The target is a change in volume per atom of 2.104 %, within 0.100 %, and the candidates are 12 point defects in crystals that contain thorium. Calculations with PBEsol in VASP 6.6.1 are run for one candidate after another.

Before the search begins, the distance to the site's neighbours of each candidate is taken from earlier calculations and listed in the table that follows.

\begin{tabular}{lrrr}
\hline
candidate & crystal structure & defect & mean distance to neighbours (Å) \\
\hline
ThSb2 & Cmme & Pb-doped, +1.5\% biaxial strain in the (110) plane, cell of 24 atoms & 3.27 \\
ThCr4Al8 & I4/mmm & 25\% Co & 2.59 \\
ThRu2 & I4\_1/amd & Pt-doped, +1\% biaxial strain in the (001) plane, cell of 24 atoms & 2.72 \\
ThN & rock salt & S-doped, cell of 32 atoms & 2.71 \\
ThIrSi3 & I4mm & 16.7\% Ga, −2\% biaxial strain in the (001) plane & 2.55 \\
ThNi2Ge2 & I4/mmm & 25\% Sb, +0.75\% biaxial strain in the (001) plane & 2.57 \\
ThGa2 & I4\_1/amd & 25\% In, +1.6\% biaxial strain in the (001) plane & 2.55 \\
ThB6 & Pm-3m & Zr-doped, cell of 28 atoms & 3.07 \\
ThTc2Si2 & I4/mmm & Sn-doped, +1.6\% biaxial strain in the (001) plane, cell of 25 atoms & 2.63 \\
ThMnSe3 & Cmcm & 16.7\% P & 2.71 \\
ThCoSn & P-62m & In-doped, cell of 27 atoms & 3.07 \\
ThSc3As4 & Pm-3m & 6.25\% Sn & 2.92 \\
\hline
\end{tabular}

Earlier results for point defects in crystals that contain thorium show that those with a larger distance to the site's neighbours mostly have a smaller change in volume per atom. The next candidate is chosen with this in mind. The first candidate is Pt-doped ThRu2, with a calculated change in volume per atom of 0.330 %. To bring the value up, the next candidate should have a smaller distance to the site's neighbours. The choice is ThNi2Ge2 with 25% Sb, at 2.57 Å, which gives 3.026 %. The last two results, joined by a straight line, meet the target at a distance to the site's neighbours of about 2.62 Å. Of the remaining crystals, Sn-doped ThTc2Si2 (2.63 Å) is closest. It gives 2.035 %. This crystal is the one that was looked for, so the search ends here.